## Finding the strain along [0001] under uniaxial stress that gives Sc2Ge2Te5 (P-3m1) a target minimum direct gap

This search asks at which strain along [0001] under uniaxial stress the minimum direct gap of Sc2Ge2Te5 (P-3m1) reaches 0.873 eV, within 0.005 eV. LDA calculations in GPAW with local orbitals answer it. The crystal structures come from an earlier relaxation with rev-vdW-DF2. For this question, the data set offers runs at -0.75, 0, +0.75 and +1.5 % and nowhere else.

A first run at 0 % returns 0.807 eV. The value lies below the target. A single run cannot tell the direction, so we try -0.75 % next and obtain 0.770 eV. Drawing a straight line through the last two results, we expect the target at about +1.34 %. The run at +1.5 %, the nearest option, yields 0.871 eV. This value falls within the tolerance of the target, so the search ends here after three runs.

The table below lists every run described above, in the order we made them.

| strain (%) | minimum direct gap (eV) |
|---|---|
| 0 | 0.807 |
| -0.75 | 0.770 |
| 1.5 | 0.871 |